The question addressed here is the biaxial strain in its plane needed for the band gap of ZnWO4 (single layer) to reach 4.992 eV within 0.010 eV. It is answered by HSE06 calculations run in VASP 6.6.1. Structural relaxation preceded these calculations and was performed with PBEsol. Calculations are available only at -1, 0, +1 and +2 %.

Beginning at -1 %, the calculation returns 5.135 eV.

A value that is too high at the extreme setting of the range leaves only one direction open. The search continued with 0 % and obtained 5.060 eV.

A straight line through the previous two results crosses the target at about +0.9 %. Taking the nearest available setting, +1 %, yields 4.988 eV.

The value falls within the tolerance, which ends the search after three runs.